We looked for the biaxial strain in its plane at which the film height of GaInSe2 (single layer) comes to 5.108 Å, allowing a tolerance of 0.004 Å. Each run used PBEsol in SIESTA. Bear in mind that we can only look at 0, +0.75, +1.5 and +2.25 %, since those are the settings for which runs can be done here.

The search begins at 0 %, which gives 5.134 Å. The first run sat at one end of the available settings and its value came out too high. That leaves only the settings on one side, so the next run uses +1.5 %, which gives 5.077 Å.

From the last two runs, a linear estimate places the target at about +0.68 %. At +0.75 %, the closest available setting, the result is 5.105 Å. That is close enough to the target of 5.108 Å, and the search ends.

For reference, here are the runs from this entry in the order in which they were done.

| strain (%) | height (Å) |
|---|---|
| 0 | 5.134 |
| 1.5 | 5.077 |
| 0.75 | 5.105 |